Problem: among 11 crystals that contain silicon, find one with a density within 0.200 g/cm³ of 7.453 g/cm³. Method: PBE, in CP2K, calculating one candidate after another. For each candidate, the mean atomic mass is known in advance. It is listed here.

| candidate | structure | mean atomic mass (u) |
|---|---|---|
| SiGe5N8 | Pm | 35.9 |
| HfSi2N4 | Cc | 41.5 |
| Si3Ge3SnC | R3m | 54.1 |
| Si3Ge | P-4m2 | 39.2 |
| RuMoSi | P-62m | 75.0 |
| NiPtSiGe | Pmn2_1 | 88.6 |
| Ti3SiO8 | R-3 | 25.0 |
| CoNiSi4 | P4/mmm | 38.3 |
| TiVSi4 | Amm2 | 35.2 |
| CoNi2PtSi4 | Pm | 60.5 |
| CoPt3Si8 | Pmmm | 72.4 |

We can be guided by a trend seen before in crystals that contain silicon: those with a higher mean atomic mass mostly have a higher density.

1. Starting with Si3Ge3SnC, we find a density of 4.431 g/cm³.
2. Too low. We therefore choose NiPtSiGe, whose mean atomic mass is higher (88.6 u), and find 9.979 g/cm³.
3. A straight line through the last two results puts the target at a mean atomic mass of about 72.9 u. Of the remaining crystals, CoPt3Si8 comes nearest (72.4 u), and it gives 7.815 g/cm³.
4. We are above the target, so we move to CoNi2PtSi4, with a lower mean atomic mass of 60.5 u. Its result is 7.763 g/cm³.

After four runs, the search ends without finding the crystal. The rule we followed and the values already computed point to a mean atomic mass somewhere between 54.1 u and 60.5 u. None of the remaining candidates lies in that window. Of all the results, that of CoNi2PtSi4 came closest, at 7.763 g/cm³.